# AuSn4 (Ccce): setting the volume per atom through the choice of strain along [100] under uniaxial stress

Which strain along [100] under uniaxial stress brings the volume per atom of AuSn4 (Ccce) to 25.06 Å³, within 0.01 Å³? Calculations with PBEsol in VASP 6.6.1 can answer this. The available settings are limited to 0, +1.2, +2.4 and +3.6 %, so the answer has to be taken from among these.

At 0 %, the calculation gives 24.90 Å³. Because stretching a crystal usually gives it more volume, and the current value is too low, the appropriate next step is +1.2 %. The run there gives 24.96 Å³. A straight line through the last two runs reaches the target at about +3.2 %. The nearest available setting is +3.6 %, which gave 25.18 Å³. Drawing a straight line through the two most recent points puts the target near +2.3 %, so the next run is at +2.4 %, the closest setting available, and it yields 25.07 Å³. That is close enough to the target of 25.06 Å³, and the search concludes after four runs.